For LaNbO4 (I4_1/a), we search for the biaxial strain in the (001) plane that brings the minimum direct gap to 4.13 eV, allowing a deviation of 0.01 eV. All runs use PBE in VASP. Only the following settings are available for runs: -1, 0, +1 and +2 %.

A first calculation at 0 % yields 4.22 eV. The value is above the target. With only one run we do not yet know the direction, so we try +2 % and obtain 4.13 eV. That is within the tolerance, and the search is complete.